# Finding the biaxial strain in the (100) plane that gives RuO4 (C2/c) a chosen density

For RuO4 (C2/c), the density should reach 3.849 g/cm³, give or take 0.010 g/cm³. The setting varied is the biaxial strain in the (100) plane, and each run uses r2SCAN+D3(BJ) in VASP. Runs are available only at the following settings: -3, -2, -1 and 0 %.

The first calculation is done at 0 % and comes out at 3.768 g/cm³. So far the result is too low. It is known that stretching a crystal usually lowers its density, which points the search toward -2 %. That run gives 3.878 g/cm³. The results at -2 % and 0 % bracket the target. A run at -1 %, in between, gives 3.822 g/cm³. Between -2 % and -1 % there is no available setting, and neither of them comes within the tolerance of the target. The target, 3.849 g/cm³, still lies between their two results. The closer of the pair is -1 %, at 3.822 g/cm³, and a straight-line estimate places the target at about -1.5 %.